The biaxial strain in the (001) plane is sought at which the maximum zone-centre phonon frequency without LO shift of NaAgO (half-Heusler) comes to 272.82 cm⁻¹, to within 1.00 cm⁻¹. Runs use PBEsol with SIESTA. The answer is limited to the computed settings, which are -2, -1, 0, +1 and +2 %.

Starting at −1 %, the run gives 259.88 cm⁻¹. Below target, direction unknown: a run at 0 % gives 248.49 cm⁻¹.

The last two results, joined by a straight line, point to about −2.1 %. At −2 %, the nearest setting, the result is 272.81 cm⁻¹. This satisfies the tolerance. No more settings are tried.

The table that follows lists each run described above, in order.

| strain (%) | max. phonon at Γ, no LO shift (cm⁻¹) |
|---|---|
| −1 | 259.88 |
| 0 | 248.49 |
| −2 | 272.81 |